# Searching crystals that contain molybdenum for a chosen effective hole mass

We want to find, among 12 crystals that contain molybdenum, a crystal whose effective hole mass is 1.18 mₑ, allowing 0.03 mₑ. The effective hole mass is calculated for one candidate after another with PBE+D3(BJ) in the unnamed code. Earlier calculations give the band gap of each candidate, as listed below.

```
candidate   structure  band gap (eV)
W2MoTe3Se3         Cm           0.71
W3MoO8           Imm2           0.74
Mo2TeSe3         P3m1           0.57
WMoO4              Cm           0.81
W2Mo2TeSe7       P3m1           0.53
MoTeSe          P-6m2           0.59
Mo3TeSeS4          Cm           0.70
WMoSe4           Pmma           0.77
W3MoS8           Imm2           0.84
MoS2         P6_3/mmc           0.77
MoSe2        P6_3/mmc           0.74
W3MoSe8          Pmm2           0.82
```

Among crystals that contain molybdenum, a larger band gap has mostly gone with a smaller effective hole mass in earlier results. We use this to decide which candidate to try. For MoTeSe, the first candidate, the effective hole mass is 0.79 mₑ. We are below the target, so we move to a smaller band gap and take W2Mo2TeSe7 (0.53 eV). The result is 1.23 mₑ. A straight line through the last two results puts the target at a band gap of about 0.54 eV. Of the remaining candidates, Mo2TeSe3 comes nearest (0.57 eV), and it gives 1.16 mₑ. With this crystal the target of 1.18 mₑ is met, and the search ends after three runs.